Which biaxial strain in the (001) plane gives Hf4CN2 (Cmme) a density of 13.49 g/cm³, within 0.03 g/cm³? Runs with PBEsol in VASP are carried out until this is settled. Each run must use one of the following settings: -1.6, -0.8, 0, +0.8 and +1.6 %.

We begin at -0.8 % and obtain 13.62 g/cm³. The value obtained so far is too high. Since stretching a crystal usually lowers its density, the next run uses 0 %, which gives 13.49 g/cm³. This agrees with the target of 13.49 g/cm³ within the tolerance, which concludes the search after two runs.